Finding the pressure at which FeCo (Cmmm) reaches a target lattice parameter c

We wanted to find the pressure at which the lattice parameter c of FeCo (Cmmm) came to 3.976 Å, within 0.002 Å, and answered this with EAM calculations in LAMMPS 22 Jul 2025. Runs could be carried out only at 0, 2, 4, 6 and 8 GPa, so the search was restricted to these settings.

The search started with a run at 0 GPa, which gave 4.019 Å. At this stage the value was too high. It is known that pressure usually shortens the lattice parameters. The search therefore continued with 2 GPa, and the result was 4.008 Å. A straight line through the last two runs reached the target at about 7.8 GPa. The nearest available setting was 8 GPa, which gave 3.975 Å. This was within the tolerance of the target, and the search ended after three runs.